**Screening films with (11-20) faces by ionisation energy**

We search 8 films with (11-20) faces for an ionisation energy of 5.05 eV within 0.05 eV, computing one candidate at a time with r2SCAN in GPAW 26.7.0. Earlier calculations give the band gap for every candidate. We collect these values in the following table.

```
candidate        crystal structure             film  band gap (eV)
La2SO2(11-20)                P-3m1            8.0 Å            2.9
KAsF6(11-20)                   R-3            3.7 Å            6.8
Cd2SeS(11-20)                 P3m1            8.4 Å            2.1
MgSe(11-20)               wurtzite            6.3 Å            3.4
CdPbTeSe(11-20)                R3m            6.4 Å            2.0
MgBeHgS3(11-20)               P3m1            5.8 Å            2.5
GaInSb2(11-20)                 R3m            4.5 Å            1.3
SiSn(11-20)               wurtzite  4.2 Å, H-capped            3.0
```

Past results for films with (11-20) faces guide the search. In these crystals a larger band gap mostly means a higher ionisation energy. The search begins with Cd2SeS(11-20). The calculation yields an ionisation energy of 6.24 eV. That is too high, so the next candidate has a smaller band gap: GaInSb2(11-20), with 1.3 eV. It gives 5.07 eV. The value is close enough to 5.05 eV, so this crystal is the answer.